We have 10 crystals of space group Imm2 and want the one whose minimum direct gap is 0.8 eV, within 0.1 eV. Each candidate gets its own HSEsol calculation in the unnamed code, one after another. The geometries used here come from an earlier relaxation with PBEsol. To guide the choice, this is the mean atomic mass of every candidate, already known:

```
candidate   mean atomic mass (u)
Al2In3P5                      55
Al2In3Sb5                    101
Ga3Sb2P                       81
Hf3Ge3N8                      62
Al2In3N5                      47
AlGa2SbP2                     58
GaIn2N3                       57
Al2In3As5                     77
Cd3SeS2                       80
Sc2GeTe3Se                    89
```

We lean on earlier results for crystals of space group Imm2 here, which show that those with a higher mean atomic mass mostly have a smaller minimum direct gap. First up is Al2In3N5, which gives 1.8 eV. The result is too high, so a crystal with a higher mean atomic mass comes next: Cd3SeS2, with a mean atomic mass of 80 u. It gives 1.7 eV. The value lies above the target. A crystal with a higher mean atomic mass should help, so Sc2GeTe3Se (89 u) is next, giving 0.8 eV. So the search stops here, since this crystal is the one we were after, found after three runs.